This search covers 13 crystals of space group C2/m that contain carbon. The target shear modulus is 162.3 GPa, with a tolerance of 5.0 GPa. One candidate at a time is calculated with PET-MAD-S 1.6, using UPET. Earlier calculations give the formation energy of each candidate. The table lists them.

```
candidate,formation energy (eV/atom)
TiTa3C2,-0.76
HfTa3C2,-0.73
ZrTa4C5,-0.81
HfTaMoC3,-0.62
Ta3V2C5,-0.67
Hf4Ta2NbC7,-0.98
Hf2V2CN3,-1.36
ZrTa3C2,-0.69
ZrTa6C7,-0.79
Ge3C,0.58
Hf4Ta3C7,-0.98
Ti2VCN2,-1.48
Mg2CdC3N6,-0.56
```

Within crystals of space group C2/m that contain carbon, crystals with a higher formation energy mostly show a lower shear modulus. This comes from earlier results. It guides which candidate we try.

First, Ta3V2C5 is calculated. Its shear modulus is 149.4 GPa. The value lies below the target. So the next candidate should have a lower formation energy. We take ZrTa4C5, whose formation energy is -0.81 eV/atom. The result is 148.4 GPa. The result for ZrTa4C5 moved away from the target. This goes against the rule of thumb. So the formation energy is not all that counts. The search goes on. Since the result is too low, the next candidate has a lower formation energy. It is Hf4Ta2NbC7, whose formation energy is -0.98 eV/atom. The calculation gives 165.7 GPa. The value meets the target of 162.3 GPa. The search ends with this crystal.